This search aims to identify, among 13 films that contain platinum, one whose work function equals 3.45 eV within 0.06 eV. The work function of each candidate is computed individually with PBE in GPAW 26.7.0.

For each candidate, the mean nearest-neighbour distance has already been calculated. The values are as follows.

| candidate | crystal structure | film | mean nearest-neighbour distance (Å) |
|---|---|---|---|
| PtBiTe(001) | P2_13 | 10.1 Å | 2.729 |
| ZnGa8Pt(010) | C222 | 5.8 Å | 2.602 |
| PdPtSi4(11-20) | R-3m | 6.5 Å | 2.499 |
| Pt2TeSe2S(010) | Cm | 5.7 Å | 2.425 |
| Rb2PtS2(100) | Immm | 3.7 Å | 2.626 |
| TiPtSi2(100) | Pmn2_1 | 4.0 Å | 2.469 |
| NiPtGe(100) | I-4m2 | 7.7 Å | 2.418 |
| LiPt(11-20) | – | 8 Å, Li at the surface | 2.609 |
| BaPtSb(11-20) | P-6m2 | 9.2 Å | 2.869 |
| Al6CuPt2(10-10) | P-3m1 | 3.6 Å | 2.448 |
| NiPtSi2(010) | Pmn2_1 | 16.2 Å | 2.358 |
| MnPtSb(110) | – | 11 Å, Mn at the surface | 2.642 |
| NiPtSiGe(010) | Pmc2_1 | 6.0 Å | 2.353 |

In earlier results for films that contain platinum, the mean nearest-neighbour distances and work functions mostly move in opposite directions: a larger mean nearest-neighbour distance goes with a smaller work function. The search draws on this.

1. The search starts with NiPtGe(100), for which the calculation gives 4.82 eV.
2. As the value is too high, a candidate with a larger mean nearest-neighbour distance is selected, namely PtBiTe(001), with 2.729 Å. Its result is 4.28 eV.
3. Since the value exceeds the target, the next candidate should have a larger mean nearest-neighbour distance. The calculation for BaPtSb(11-20), whose mean nearest-neighbour distance is 2.869 Å, gives 3.48 eV.

This satisfies the tolerance, so the crystal is the one sought. The search required three runs in total.